At which biaxial strain in the (11-20) plane would the minimum optical phonon frequency of ScInN2 (R-3m) come to 134 cm⁻¹, within 2 cm⁻¹? This was determined by PBEsol calculations in VASP. The set of settings at which runs could be made was restricted to 0, +1, +2 and +3 %.

At +1 %, the first run gave 124 cm⁻¹.

The value was below the target. Since one run gave no direction, a second run followed at 0 %, giving 135 cm⁻¹.

The tolerance was met at this point, and the search ended.